Find the share of Cr replaced by Mo for which the longitudinal speed of sound of Cr (bcc) equals 7.7 km/s, within 0.1 km/s. The calculations use PBEsol and run in VASP. The allowed settings are 0, 25, 50, 75 and 100 %. We cannot run a calculation at any other setting.

Start with 100 %. The calculation returns 6.6 km/s.

Since the first run sits at the end of the range and gives a value that is too low, only one direction is open. We try 75 %. This gives 6.7 km/s.

This is closer, but the target is not yet reached. We go further, to 25 %. There we get 7.2 km/s.

Right direction, not far enough. Next is 0 %, which gives 7.7 km/s.

This value is close enough to the target of 7.7 km/s. The search stops here.